## Adjusting share of I replaced by Br to reach a chosen longitudinal speed of sound in NaI (rock salt)

Aim of this series: the share of I replaced by Br giving NaI (rock salt) a longitudinal speed of sound of 2.83 km/s within 0.04 km/s, found from runs with PET-OMAD-S in UPET 0.3.1. We could run the calculations at 0, 25, 50, 75 and 100 %, and at no other settings.

The first run, at 50 %, gave 2.98 km/s. Too high. With only one point the direction was not known, so a second run followed at 75 %, giving 3.19 km/s.

A straight line through the last two runs reached the target at about 32 %. The nearest available setting was 25 %, which gave 2.84 km/s. With 2.84 km/s at 25 %, the target was met. Search complete after three runs.